We look for the shear strain between [0001] and [11-20] that brings the Fermi velocity of Ti (hcp) to 4.720 ×10⁵ m/s, with a tolerance of 0.010 ×10⁵ m/s. The calculations use HSE06 as implemented in VASP. All calculations start from structures that had already been relaxed with r2SCAN. The choice is restricted to the settings 0, +2.25, +4.5 and +6.75 %, since runs are possible at these values only.

Our first run is at +4.5 % and gives 4.631 ×10⁵ m/s. The result lies below the target. To learn which way to go, we add a run at 0 %, which gives 4.775 ×10⁵ m/s.

A linear estimate from the last two results puts the target near +1.7 %. We therefore run at +2.25 %, the closest available setting, and obtain 4.714 ×10⁵ m/s. The result falls within the tolerance, which completes the search in three runs.